Target: a lattice parameter c of 11.265 Å for NbP (I4_1md), to within 0.001 Å. Variable: share of Nb replaced by Ta. Calculations: PBEsol, VASP. Calculations are available only at 0, 25, 50, 75 and 100 %.

An initial calculation at 50 % gives 11.285 Å.

This is too high. The direction of the dependence is not yet known, so a second run is made at 0 %. It gives 11.265 Å.

This is within the tolerance of the target, and the search ends.